### Search for the strain along [110] under uniaxial stress that gives AlGaCo2 (P4/mmm) a target mean nearest-neighbour distance

At which strain along [110] under uniaxial stress does AlGaCo2 (P4/mmm) have a mean nearest-neighbour distance of 2.4745 Å? A deviation of up to 0.0005 Å is accepted. The search uses PET-OMat-S calculations run in UPET. No runs can be made at settings other than 0, +1, +2 and +3 %.

The search starts at 0 %. The result is 2.4807 Å. The first run used a setting at one end of the range. Its result was too high. Only settings on one side now remain. The next run uses +2 %. It gives 2.4742 Å. The tolerance is met. The search concludes with two runs in total. Interpolating between the runs gives about +1.91 % for exactly 2.4745 Å.